One candidate at a time, the basal-plane Drude plasma energy of 10 crystals that contain vanadium is calculated with PBE in Quantum ESPRESSO 7.5 until one comes to 4.766 eV within 0.100 eV. For each candidate, the Fermi velocity from earlier calculations is as follows.

```
candidate	mean Fermi velocity (×10⁵ m/s)
VWCN (R3m)	4.5
TaVN2 (P3m1)	2.5
TaVN (P3m1)	4.6
V2AlCu (P3m1)	2.3
VWAsC (R3m)	3.0
VNi3 (I4/mmm)	2.6
VB2 (P6/mmm)	4.8
TiVC2 (P4/mmm)	4.2
ZrVC2 (P4/mmm)	3.9
NbVN2 (P3m1)	2.6
```

The choice is guided by earlier results for crystals that contain vanadium: where the Fermi velocity is higher, the basal-plane Drude plasma energy is mostly higher too. A first calculation, for NbVN2, gives 3.159 eV. The result falls short, so a higher Fermi velocity is tried: ZrVC2, at 3.9 ×10⁵ m/s, gives 4.041 eV. As the value is below the target, TaVN is chosen next for its higher Fermi velocity of 4.6 ×10⁵ m/s. It yields 4.812 eV. TaVN meets the target with 4.812 eV, after three runs.